It was to be determined at which shear strain between [010] and [100] the mean nearest-neighbour distance of ScAlN2 (C2/m) comes to 2.085 Å within 0.002 Å. Calculations were performed with MACE 0.3.16 at the MACE-MPA-0+D3(BJ) level. Calculations can be performed only at the following settings: 0, +1.5, +3 and +4.5 %.

At 0 %, a value of 2.097 Å was obtained in the first run. A value above the target was obtained in the first run, which used a setting at one end of the range. The search is therefore continued on the one remaining side, with +3 %. The result is 2.071 Å. Drawing a straight line through the last two points yields about +1.4 % for the target. The next run was therefore performed at +1.5 %, giving 2.085 Å. This lies within the tolerance, and the search is ended.

A record of the runs, in the order in which they were made, is given below.

```
strain (%),mean nearest-neighbour distance (Å)
0,2.097
3,2.071
1.5,2.085
```